This search went through 12 crystals of three elements to find one with an effective hole mass of 0.412 mₑ, within 0.090 mₑ, with the effective hole mass obtained for each candidate in turn from mBJ calculations in VASP. The calculations started from crystal structures that had been relaxed with r2SCAN. The band gap of each candidate was already known from earlier calculations and is listed below.

```
candidate                  band gap (eV)
ScAlO3 (R3c)                       5.852
AgNO3 (R-3c)                       2.482
MgCd3O4 (Pm)                       2.056
ZrSiC2 (R3m)                       1.538
In2SbP (P-4m2)                     0.432
Be4CdS5 (R3m)                      2.666
YGaO3 (R3c)                        5.791
AlSbO3 (cubic perovskite)          1.804
Cd6SeS5 (P3m1)                     2.159
Si7PbC8 (F-43m)                    2.154
ZrAl2O5 (Cmcm)                     5.819
Sc2AlN3 (Immm)                     1.461
```

Earlier results for crystals of three elements showed that those with a larger band gap mostly had a larger effective hole mass, and this guided the choice of candidates. The first candidate was ScAlO3, whose effective hole mass came out at 1.364 mₑ. Since the value was too high, the next candidate had a smaller band gap. This was Be4CdS5, with a band gap of 2.666 eV, and it gave 0.841 mₑ. Because the last result was too high, ZrSiC2, with a smaller band gap of 1.538 eV, was calculated next and gave 0.778 mₑ. With the result too high, we chose In2SbP, whose band gap of 0.432 eV was smaller. Its calculation gave 0.115 mₑ. A linear estimate from the last two results placed the target near a band gap of 0.927 eV. The closest remaining candidate was Sc2AlN3 (1.461 eV), which gave 0.449 mₑ. This was the crystal in question, found after five runs.